The target is a density of 5.090 g/cm³ for Zn4SeS3 (Cm), within 0.030 g/cm³. We calculate with PET-OMAD-S in UPET 0.3.1 to locate the share of Zn replaced by Cd that gives it. Runs are available at 0, 25, 50, 75 and 100 % and at no other setting.

The first run, at 25 %, gives 4.714 g/cm³. The first value falls below the target, and a single run leaves the direction open. A run at 50 % gives 4.872 g/cm³. From the last two runs, a linear estimate puts the target at about 84 %. The run at 75 %, the nearest available setting, returns 4.981 g/cm³. The linear estimate from the last two runs points to about 100 %, so we run at 100 %, the closest available setting. It yields 5.072 g/cm³. This is within the tolerance, so the search ends.